**Electron affinity of AlInP2 (P-4m2) as a function of thickness of a film with (100) faces**

At which thickness of a film with (100) faces does the electron affinity of AlInP2 (P-4m2) reach 4.618 eV, within 0.030 eV? HSE06@PBE calculations in GPAW are used to find out. Before these calculations, the structures were relaxed with r2SCAN. The accessible settings are limited to 6, 10, 14 and 18 Å.

The search begins at 14 Å, with a result of 4.060 eV.

This is too low, and one run does not show which way to go. A second run at 10 Å gives 4.121 eV.

The last step helped but fell short. The run at 6 Å, further along, gives 4.625 eV.

This meets the target within the tolerance, which ends the search.